Searching crystals of three elements for a crystal with a wanted minimum direct gap

Which of 11 crystals of three elements has a minimum direct gap of 1.962 eV, within 0.100 eV? We calculate the minimum direct gap one candidate at a time with LDA in GPAW. Structural relaxation was done separately, with r2SCAN+D3(BJ).

For all candidates, the mean atomic mass is known in advance:

| candidate | structure | mean atomic mass (u) |
|---|---|---|
| MgSn3O4 | I4mm | 55.6 |
| WMoSe4 | Pmmn | 99.3 |
| Cu2WS4 | I-42m | 62.7 |
| CaPbF4 | P4/nmm | 53.9 |
| GaB5N6 | P-62m | 17.3 |
| ZrSeS | C2/m | 67.4 |
| Hf2Se3S | Pm | 104.3 |
| Ga6TeSe5 | Cm | 78.4 |
| SbSI | Pnma | 93.6 |
| AlB3N4 | Pmm2 | 14.4 |
| TeH8C13 | P2/c | 13.3 |

Among crystals of three elements, a higher mean atomic mass has mostly gone with a smaller minimum direct gap in earlier results. We use this to pick candidates.

The first candidate is Ga6TeSe5, with a minimum direct gap of 0.610 eV. The value is too low, and CaPbF4, having a lower mean atomic mass of 53.9 u, is therefore examined. It gives 4.090 eV. Fitting a straight line to the last two results gives a mean atomic mass near 68.9 u. Running ZrSeS, at 67.4 u, yields 0.607 eV. A straight line through the last two results puts the target at a mean atomic mass of about 62.1 u. The closest remaining candidate is Cu2WS4 (62.7 u), which gives 1.741 eV. The result is below the target. Next is MgSn3O4, with a lower mean atomic mass of 55.6 u, giving 1.948 eV. This is the crystal we were after, which completes the search.